Consider MgHgTeSe (R3m). Calculations with PBE in the unnamed plane-wave code are used to find the thickness of a film with (11-20) faces at which its electron affinity equals 4.267 eV, to within 0.010 eV. Only the settings 6.7, 9, 11.2 and 13.5 Å are open to calculation, so the search proceeds over this list alone.

At 9 Å, the starting point, the result is 4.093 eV.
Because the value is too low and one point fixes no direction, we take a second point at 11.2 Å, where we find 4.185 eV.
We are closer but not yet there, so we continue in the same direction to 13.5 Å, where we find 4.263 eV.
At 13.5 Å we obtain 4.263 eV, within the tolerance of the target, and the search is complete after three runs.